### Band gap of Ga3AlN4 (P3m1) as a function of biaxial strain in the (0001) plane

The question is this. At what biaxial strain in the (0001) plane does the band gap of Ga3AlN4 (P3m1) reach 3.21 eV, within 0.04 eV? We answer it with G0W0@PBE calculations in VASP. The structures were relaxed beforehand with PBEsol. Runs are only possible at 0, +1, +2 and +3 %.

At +2 %, the starting point, the value is 3.33 eV. That is too high. One run cannot show which way to go, so we try a second setting, at +3 %. It gives 3.14 eV. No setting meets the target. The settings +2 % and +3 % are neighbours, and 3.21 eV falls between their results. Both miss the tolerance. The nearer is +3 %, with 3.14 eV. Linear interpolation puts the target at roughly +2.6 %.